This page records a search among 9 crystals that contain arsenic for a band gap of 2.77 eV (tolerance 0.04 eV). Calculations were done one by one with PW91 in Quantum ESPRESSO 7.5. Structure relaxation was done earlier with PBE, and I kept those structures here. For each candidate the mean atomic mass is already known and given here.

```
candidate   structure  mean atomic mass (u)
Al2SbAs           R3m                  62.7
Ga3B2SbAs4        R3m                  65.2
AlGaBAs3         P3m1                  55.4
Ga3SbAs2        I-4m2                  80.1
AlIn2SbAs2       P3m1                  88.0
Mg2AsI            R3m                  62.6
Ga3As2P         I-4m2                  65.0
Li2BiAsF12        P-1                  32.9
GaAl3As4          R3m                  56.3
```

Earlier results for crystals that contain arsenic show that those with a higher mean atomic mass mostly have a smaller band gap. I used this to guide the choice. I began with Ga3As2P and got 0.51 eV. Since the result is below the target, I picked Li2BiAsF12, with a lower mean atomic mass of 32.9 u. Its result is 2.77 eV. This crystal is the match, and the search is finished after two runs.